## Finding a target effective hole mass among crystals of four elements

Candidates are 10 crystals of four elements. Want effective hole mass at 0.23 mₑ, within 0.03 mₑ. SCAN in VASP 6.6.1, one at a time. Before these runs, all structures were relaxed with PBE+D3(BJ).

Earlier calculations give the minimum direct gap of each candidate. They are listed below.

<table>
<tr><th>candidate</th><th>structure</th><th>minimum direct gap (eV)</th></tr>
<tr><td>MgAl2Se2S2</td><td>R-3m</td><td>3.0</td></tr>
<tr><td>Ga4Te2SeS</td><td>Pm</td><td>0.8</td></tr>
<tr><td>Ga4Te2SeS</td><td>P3m1</td><td>0.4</td></tr>
<tr><td>Pt2SnSe3S3</td><td>Cm</td><td>1.1</td></tr>
<tr><td>ScSbTe2Se</td><td>P2_1/m</td><td>0.9</td></tr>
<tr><td>WMoSe2S2</td><td>P-6m2</td><td>1.2</td></tr>
<tr><td>Al4Te2SeS</td><td>P3m1</td><td>1.7</td></tr>
<tr><td>VReTeS3</td><td>Pmn2_1</td><td>0.8</td></tr>
<tr><td>In4Te2SeS</td><td>Pm</td><td>0.5</td></tr>
<tr><td>Zr2BrN2Cl</td><td>R3m</td><td>2.4</td></tr>
</table>

Earlier results on crystals of four elements: minimum direct gap and effective hole mass mostly rise together. A larger minimum direct gap usually means a larger effective hole mass. This guides which candidate to try.

Run 1 is ScSbTe2Se. Its effective hole mass comes out at 0.34 mₑ.

The value is too high. With a smaller minimum direct gap of 0.8 eV, VReTeS3 is next and gives 1.40 mₑ.

Wrong direction with VReTeS3, despite its minimum direct gap. Keep searching. Over target, so smaller minimum direct gap next. Candidate Ga4Te2SeS (P3m1), minimum direct gap 0.4 eV. Result: 0.22 mₑ.

This crystal is the one we wanted. Search done after three runs.